This search looks for the strain along [010] under uniaxial stress at which the density of TiVGe4 (F222) equals 7.124 g/cm³, with a tolerance of 0.008 g/cm³. The calculations are done with r2SCAN in the unnamed code. Only the settings 0, +1, +2 and +3 % can be computed.

Starting at +3 %, the calculation returns 6.966 g/cm³. So far the result is too low. It is known that stretching a crystal usually lowers its density. The search therefore moves to +1 %, which gives 7.072 g/cm³.

The last two runs, joined by a straight line, meet the target near 0.0 %. Of the available settings, 0 % is closest. It gives 7.128 g/cm³. The search ends here, after three runs. The result is within the tolerance.